**Searching crystals that contain bromine for a target band gap**

We want to find, among 10 crystals that contain bromine, one with a band gap of 0.867 eV, give or take 0.090 eV. Candidates are calculated one after another with LDA (VWN) in FLEUR MaX-R8.1. Structures were not relaxed in these runs but taken from a prior relaxation with rev-vdW-DF2. The following table lists the candidates together with their mean atomic mass, known beforehand.

```
candidate  structure  mean atomic mass (u)
FeBr2      CdI2 type                  71.9
PbBr2           Pnma                 122.3
PdBr2           R-3m                  88.7
CdBr2           R-3m                  90.7
In2IBr          Amm2                 109.1
MnBr2           C2/m                  71.6
NiSnBr6           R3                  82.1
SnBr2      CdI2 type                  92.8
PbBr2         P6_3mc                 122.3
NiBr2      CdI2 type                  72.8
```

For crystals that contain bromine, previous results suggest that the band gap is usually larger when the mean atomic mass is higher. This steers the search.

1. A first calculation, for In2IBr, yields a band gap of 1.061 eV.
2. Since the value is too high, a crystal with a lower mean atomic mass comes next. That is SnBr2, at 92.8 u, and it yields 1.689 eV.
3. For SnBr2, the result moves away from the target, which the rule of thumb did not lead us to expect. Other factors besides the mean atomic mass must play a part, so the search goes on. Since the value is too high, a crystal with a lower mean atomic mass comes next. That is NiBr2, at 72.8 u, and it yields 0.208 eV.
4. From a straight line through the last two results, the mean atomic mass we want is about 81.7 u. The nearest remaining candidate is NiSnBr6 (82.1 u), giving 0.809 eV.

That matches the target of 0.867 eV, and the search stops after four runs.